Using PBEsol in SIESTA, I calculated the mean nearest-neighbour distance for one candidate at a time, to find which of 14 crystals that contain tantalum reaches 2.6841 Å within 0.0300 Å.

Each candidate's mean atomic mass, known in advance, is given below:

```
candidate,structure,mean atomic mass (u)
Ta6PdPt,P4/mmm,173
TaPb2BiO6,I4/m,90
TaNbC2,P-3m1,74
TaWSi4,P4/mmm,80
Ta4Si3Ge,Pmmm,110
YTaN2,P6_3/mmc,74
ScTaO4,P2/c,48
TaV,P4/nmm,116
TaNb5S4O4,Pm,60
TaGa3,Cu3Au type,98
Ti3Ta3Al2C4,P3m1,66
LiTa2AgO6,R32,57
TaMo2CN2,P-6m2,69
TaCo2Ru,P4/mmm,100
```

Among crystals that contain tantalum, a higher mean atomic mass has mostly gone together with a larger mean nearest-neighbour distance in earlier results, and this guided the search.

1. For Ta6PdPt, the first candidate, the result was 2.7950 Å.
2. To bring the value down, the next crystal needed a lower mean atomic mass. I took TaV, with 116 u, and the result was 2.6680 Å.

This is the crystal sought. The search took two runs in total.